At what biaxial strain in the (001) plane does the density of Zn2CdHgTe4 (Cm) reach 5.97 g/cm³, to within 0.01 g/cm³? We answer this with calculations using PET-OMat-S in UPET 0.3.1. The set of available settings is limited to -1, -0.5, 0, +0.5 and +1 %.

A first run at +1 % yields 5.94 g/cm³.

The current value is too low, and stretching a crystal usually lowers its density. This points towards 0 %, where the result is 6.00 g/cm³.

A straight line through the last two runs reaches the target at about +0.50 %. The nearest available setting is +0.5 %, which gives 5.97 g/cm³.

This is within the tolerance, so the search stops here.

The runs discussed so far are summarised below, in the order in which they were performed.

```
strain (%)  density (g/cm³)
1                      5.94
0                      6.00
0.5                    5.97
```